## Searching among crystals of the CsCl type for a chosen lattice parameter a

Which of 10 crystals of the CsCl type has a lattice parameter a of 3.95 Å, within 0.04 Å? To answer this, the lattice parameter a of one candidate after another is calculated with PBEsol+D4 in GPAW 26.7.0. The table below gives the known mean atomic mass of every candidate.

```
candidate  mean atomic mass (u)
AlRh                         65
TlI                         166
NaCl                         29
TiNi                         53
TaRu                        141
TiAu                        122
TiRh                         75
InRh                        109
RbAu                        141
InPd                        111
```

In earlier results for crystals of the CsCl type, candidates with a higher mean atomic mass have mostly had a larger lattice parameter a. This is used here to narrow the choice.

We begin with TiRh, for which the calculation gives 3.06 Å.

The value is below the target. The next candidate therefore has a higher mean atomic mass: TlI, at 166 u, gives 4.23 Å.

The value is above the target. The next candidate therefore has a lower mean atomic mass: RbAu, at 141 u, gives 3.98 Å.

Its result matches the target of 3.95 Å within the tolerance, so the search stops after three runs with this crystal.